Among 12 crystals that contain tungsten, one with a longitudinal speed of sound of 5.581 km/s (tolerance 0.080 km/s) is sought. Each candidate is calculated in turn at the PET-OMat-S level in UPET.

Values of volume per atom for each candidate, from earlier calculations, are listed below.

<table>
<tr><th>candidate</th><th>volume per atom (Å³)</th></tr>
<tr><td>NiIrW2 (Pmmm)</td><td>14.369</td></tr>
<tr><td>WSnO5 (Cc)</td><td>12.644</td></tr>
<tr><td>Li4WO4 (I4/m)</td><td>10.732</td></tr>
<tr><td>TiWN (I4_1md)</td><td>12.319</td></tr>
<tr><td>Pt2WSi3 (Pmc2_1)</td><td>15.062</td></tr>
<tr><td>Ni5IrWMo (Amm2)</td><td>12.429</td></tr>
<tr><td>ZrWN2 (P-6)</td><td>11.892</td></tr>
<tr><td>NaLiHfWO6 (R3)</td><td>11.854</td></tr>
<tr><td>VW2N3 (P-6m2)</td><td>9.843</td></tr>
<tr><td>IrW (Pmma)</td><td>15.190</td></tr>
<tr><td>WSi2 (I4/mmm)</td><td>13.673</td></tr>
<tr><td>TiWSnTe6 (Cm)</td><td>29.150</td></tr>
</table>

In earlier results for crystals that contain tungsten, volume per atom and longitudinal speed of sound mostly change in opposite directions. Candidates are chosen accordingly.

Starting with NiIrW2, the result is 4.934 km/s.

Too low. Moving to a smaller volume per atom, the next run is NaLiHfWO6 (volume per atom 11.854 Å³), with a result of 5.591 km/s.

This is the required crystal. The search is complete after two runs.